For Na2HCl (R-3m), we want the biaxial strain in the (0001) plane that gives a volume per atom of 17.84 Å³ within 0.04 Å³. Calculations with PBEsol in Quantum ESPRESSO settle this. Keep in mind that runs can be done only at -2.4, -1.6, -0.8 and 0 %.

At 0 %, the first result is 18.34 Å³. The value so far is too high. Since stretching a crystal usually gives it more volume, the next run uses -1.6 %, which gives 17.93 Å³. We are closer, but not there yet. Going further, to -2.4 %, gives 17.72 Å³. The target of 17.84 Å³ lies between the results for -2.4 % and -1.6 %, which are neighbours among the available settings. Neither is within the tolerance, so the search ends without a match. -1.6 % comes closest, at 17.93 Å³, and linear interpolation puts the target near -1.94 %.

All of the runs mentioned so far are collected below in the order they were made.

```
strain (%)  volume per atom (Å³)
0                          18.34
-1.6                       17.93
-2.4                       17.72
```